We want to find the biaxial strain in the (11-20) plane at which Si4SnC5 (R3m) has a band gap of 1.547 eV, give or take 0.010 eV. The runs use GFN1-xTB in tblite 0.8.0. Only the following settings are available for runs: 0, +1.2, +2.4 and +3.6 %.

To begin, we calculate at 0 %. The result is 1.827 eV. With the first run at the end of the range already too high, every remaining candidate lies on one side. The workflow picks +1.2 % and obtains 1.745 eV. A straight line through the last two runs reaches the target at about +4.1 %. The nearest available setting is +3.6 %, which gives 1.546 eV. That is close enough to 1.547 eV, and the search ends after three runs.